This section describes a search for the biaxial strain in the (001) plane that brings the minimum direct gap of GeO2 (rutile) to 3.378 eV, with a tolerance of 0.020 eV. All runs use G0W0@PBE in VASP. These calculations were performed on structures that had already been relaxed at the PBEsol level. No setting other than -1.2, 0, +1.2 and +2.4 % can be used in a run.

The first run is made at 0 % and gives 3.630 eV. This value is above the target. Since the direction of the required change cannot be inferred from a single run, a second run is made at +2.4 %, which gives 3.376 eV. The target is thereby met within the tolerance, so no further runs are made.